At which share of Sb replaced by P does the lattice parameter c of Al4SbAs3 (Pmm2) come to 5.63 Å, within 0.01 Å? The search answers this with PET-MAD-S 1.6 calculations in UPET. Calculations are available only at 0, 33.3, 66.7 and 100 %.

The starting point is 33.3 %. There the value is 5.75 Å. The result is too high. A single run cannot show the direction. The next run is at 100 %, and it gives 5.63 Å. The result matches the target of 5.63 Å within the tolerance. No further run is needed.